The task is to locate the pressure at which H10C15O2 (P-1) reaches a minimum direct gap of 1.791 eV, with a tolerance of 0.009 eV. Calculations were done with r2SCAN+D3(BJ) in the unnamed plane-wave code. Only the following settings can be checked: 0, 0.5, 1 and 2 GPa.

A first calculation at 0 GPa returns 1.891 eV. Too high at the extreme setting means every candidate left lies on one side of it. The next run uses 0.5 GPa and returns 1.844 eV. A straight line through the last two runs reaches the target at about 1.06 GPa. The nearest available setting is 1 GPa, which gives 1.795 eV. Since this is within tolerance, the search ends after three runs.